# Selecting one of the crystals of four elements by its band gap

In this section, 11 crystals of four elements were searched for one with a band gap of 0.46 eV to within 0.10 eV. The runs were made one after another with mBJ in VASP 6.6.1. Relaxation of the crystal structures had been carried out earlier, with PBEsol.

Before the search, the mean atomic mass of every candidate was available. These values are listed in the table that follows.

| candidate | mean atomic mass (u) |
|---|---|
| MgZnHgS3 (P3m1) | 64 |
| Al5GaSb3As3 (Pm) | 66 |
| Mg4TeSeS2 (P3m1) | 46 |
| ScNbSi2O8 (I-4m2) | 27 |
| Mg3HfSn2O9 (P4/mmm) | 42 |
| NaSn2BiO6 (R3) | 57 |
| ZnGa6SiN8 (P-42m) | 39 |
| Ge2Sn2Te3Se (Cm) | 106 |
| AlGa3In2N6 (P3m1) | 46 |
| SrCaZr2O6 (P4/mmm) | 41 |
| Ba2HfTiO6 (Amm2) | 60 |

For crystals of four elements, earlier work had found that the band gap tended to be smaller when the mean atomic mass was higher. This served as a guide in choosing candidates.

The search began with Mg3HfSn2O9, which gave 2.97 eV.

Too high a value led to Ge2Sn2Te3Se, whose mean atomic mass of 106 u was higher. The calculation gave 0.48 eV.

This crystal was therefore the one sought, and the search ended after two runs.